Finding the biaxial strain in the (0001) plane at which NbS2 (CdI2 type) reaches a set volume per atom

The task is to find the biaxial strain in the (0001) plane at which NbS2 (CdI2 type) has a volume per atom of 18.650 Å³, within 0.060 Å³. The runs use PBE+D3(BJ) in VASP. Only the following settings are available: 0, +1, +2 and +3 %.

Starting at +3 %, the result is 19.050 Å³. The value so far is too high. Since stretching a crystal usually gives it more volume, the next setting is +1 %, which gives 18.463 Å³. By a linear estimate from the last two runs, the target lies near +1.6 %. The closest setting available, +2 %, gives 18.758 Å³. Conclusion: no setting meets the target. +1 % and +2 % are neighbours, and the target of 18.650 Å³ falls between their results without either coming within the tolerance. Closest is +2 % at 18.758 Å³, and linear interpolation puts the target near +1.6 %.

All runs described above are listed below in the order in which they were made.

| strain (%) | volume per atom (Å³) |
|---|---|
| 3 | 19.050 |
| 1 | 18.463 |
| 2 | 18.758 |